Selecting one of the crystals of space group R3m that contain phosphorus by Young's modulus

The aim is to find which of 10 crystals of space group R3m that contain phosphorus has a Young's modulus of 87.4 GPa, to within 1.0 GPa. The Young's modulus is calculated for one candidate at a time with SevenNet-0+D3(BJ) in SevenNet 0.13.0.

The candidates and their formation energy, as obtained in earlier calculations, are tabulated below.

| candidate | formation energy (eV/atom) |
|---|---|
| Al4GaSb2P3 | -0.305 |
| Al2AsP | -0.511 |
| Al5As4P | -0.462 |
| AlGa4As4P | -0.354 |
| Al2GaIn4P7 | -0.295 |
| In5As4P | -0.166 |
| Ga5As4P | -0.327 |
| GaIn4P5 | -0.195 |
| AlGa4P5 | -0.441 |
| AlIn4P5 | -0.236 |

Earlier results for crystals of space group R3m that contain phosphorus show that those with a higher formation energy mostly have a lower Young's modulus, and this guides the choice of candidates. The search starts with Ga5As4P, which gives 71.3 GPa. Since the result is below the target, Al2AsP is chosen next for its lower formation energy of -0.511 eV/atom. Its result is 86.8 GPa. This crystal is therefore the one being looked for.